Searching among crystals of space group P-3m1 for a given c-axis phonon-limited resistivity at 300 K

Which of 12 crystals of space group P-3m1 has a c-axis phonon-limited resistivity at 300 K of 19.9 μΩ cm, within 3.0 μΩ cm? The c-axis phonon-limited resistivity at 300 K is calculated with PBEsol in the unnamed code, one candidate at a time. The table lists the Drude plasma energy of each candidate, taken from earlier calculations.

```
candidate,Drude plasma energy (eV)
TiAg,2.97
ZrHf2C3,3.40
Zr3C2N,5.17
Hf3C2N,5.47
In2CuAu,8.13
Hf2TaC3,5.20
AlGa2Co2,4.78
In3Rh2,5.46
Ti3C2N,5.10
NbMo2,8.17
CaGe2Sn2,4.25
ZrTi,3.26
```

Previous results for crystals of space group P-3m1 relate the two properties. Those with a higher Drude plasma energy mostly have a lower c-axis phonon-limited resistivity at 300 K, and this directs the choice.

Hf2TaC3 is calculated first and gives a c-axis phonon-limited resistivity at 300 K of 16.7 μΩ cm. The result falls short of the target. The next candidate should have a lower Drude plasma energy, and Ti3C2N, at 5.10 eV, is chosen. It yields 15.2 μΩ cm. Contrary to the expected tendency, Ti3C2N lies further from the target than before. The Drude plasma energy alone does not decide the outcome, and the search goes on. Since the value is too low, the search moves to a lower Drude plasma energy. AlGa2Co2, with 4.78 eV, gives 19.1 μΩ cm. This is the crystal sought. The search ends after three runs.